The aim is to find the strain along [001] under uniaxial stress that brings the band gap of CsCdF3 (cubic perovskite) to 3.30 eV, within 0.01 eV. We answer this with PBE+D3 in SIESTA. The available settings are limited to 0, +1.2, +2.4 and +3.6 %.

The first run, at 0 %, gives 3.34 eV.
The result at the extreme setting exceeds the target, which leaves settings on a single side. Of these, +2.4 % is the next to run, and it returns 3.26 eV.
From a straight line through the two most recent runs, the target lies at roughly +1.2 %. At +1.2 %, the closest available setting, we find 3.30 eV.
The result meets the target of 3.30 eV within the tolerance, so the search stops after three runs.